For CsKBr2 (P-3m1), we look for the biaxial strain in the (0001) plane that gives a density of 3.328 g/cm³ (within 0.005 g/cm³). Calculations with PBEsol in VASP will tell us. Keep in mind that we cannot pick any setting we like. Runs exist for -0.75, 0, +0.75 and +1.5 % and nothing else.

Run one, at 0 %, gives 3.394 g/cm³.
So far the value is too high. Since stretching a crystal usually lowers its density, the search moves to +1.5 %. That run gives 3.328 g/cm³.
The result lies within the tolerance. The search is over after two runs.